**Finding the pressure at which ZrTiPd2Sn2 (P-4m2) reaches a target volume per atom**

For ZrTiPd2Sn2 (P-4m2), the pressure is sought at which the volume per atom comes to 19.8 Å³, with a tolerance of 0.1 Å³. Each run is a PBEsol calculation in Quantum ESPRESSO 7.5. Calculations are available only at 0, 2, 4 and 6 GPa.

At 0 GPa, the starting point, the value is 20.1 Å³. It is known that pressure lowers the volume per atom. Given a result that is too high, the search continued with 4 GPa, which gave 19.5 Å³. From a linear estimate through the last two points, the target lies at about 2.0 GPa. The next run therefore uses 2 GPa and gives 19.8 Å³. The target of 19.8 Å³ is met at 2 GPa, where the value is 19.8 Å³. The search required three runs.